The strain along [001] under uniaxial stress at which the Fermi velocity of TaW (Cmmm) equals 6.35 ×10⁵ m/s within 0.02 ×10⁵ m/s is sought. Calculations are carried out with PBE in VASP 6.6.1. Runs are restricted to the settings -2.25, -1.5, -0.75 and 0 %.

Starting at -2.25 %, the first result is 6.55 ×10⁵ m/s. Because the first run was placed at the end of the available range and its value was too high, the search is restricted to the settings on one side. The next run uses -0.75 %, and 6.34 ×10⁵ m/s is obtained. This is within the tolerance around the target of 6.35 ×10⁵ m/s, and the search is ended after two runs.